Using PBEsol in VASP, we will search for the pressure at which the minimum direct gap of Si7Ge (Amm2) comes to 0.46 eV, allowing a deviation of 0.01 eV. For this question, the allowed settings are 0, 1.5, 3, 4.5 and 6 GPa. A run at any other setting is not possible.

To begin, a run at 0 GPa yields 0.52 eV.
At this point the search has one direction open: the first run used an end setting and its value was too high. So 3 GPa is next, and it gives 0.46 eV.
That is within the tolerance of the target, so the search is finished.